We looked for the biaxial strain in the (100) plane at which Mg2Zn2SeS3 (Amm2) has a minimum direct gap of 1.815 eV, to within 0.020 eV, using PW91 in GPAW. Before these calculations, all structures had already been relaxed with PBE. Calculations could be set up at -2, -1, 0, +1 and +2 % and at no other settings.

The search began at +1 %. The result was 1.956 eV.

Too high. With only one point the direction was unclear, so we ran a second calculation at +2 %, which gave 1.828 eV. The value was within the tolerance, so we stopped after two runs.